### A search among crystals that contain cadmium for a chosen transverse speed of sound

My question here is which of 9 crystals that contain cadmium reaches a transverse speed of sound of 3.432 km/s, with a tolerance of 0.080 km/s. I answered it by calculating candidates one after another with PBEsol in SIESTA. For each candidate I already have the volume per atom from previous calculations, which the following table lists.

```json
[
  {"candidate": "ScCdPS", "structure": "R3m", "volume per atom (Å³)": 24.79},
  {"candidate": "MgZn3Cd2O6", "structure": "P31m", "volume per atom (Å³)": 13.23},
  {"candidate": "BaCd2As2", "structure": "P-3m1", "volume per atom (Å³)": 26.79},
  {"candidate": "CdPdO2", "structure": "Pmna", "volume per atom (Å³)": 13.97},
  {"candidate": "MgCdO2", "structure": "P4/mmm", "volume per atom (Å³)": 11.65},
  {"candidate": "ZnCd3SeS3", "structure": "R3m", "volume per atom (Å³)": 23.73},
  {"candidate": "In2Cd", "structure": "antifluorite", "volume per atom (Å³)": 26.76},
  {"candidate": "Sc2CdO4", "structure": "spinel", "volume per atom (Å³)": 12.93},
  {"candidate": "Cd2TeS", "structure": "P3m1", "volume per atom (Å³)": 29.42}
]
```

In earlier results for crystals that contain cadmium, the volume per atom and the transverse speed of sound have mostly moved in opposite directions, a larger volume per atom going with a lower transverse speed of sound. I follow this trend in picking the next candidate.

The search starts with CdPdO2. Its transverse speed of sound is 1.569 km/s. As the value is too low, I went on to MgCdO2, whose volume per atom of 11.65 Å³ is smaller. The calculation gives 3.456 km/s. The search is over: this is the crystal that meets the target of 3.432 km/s.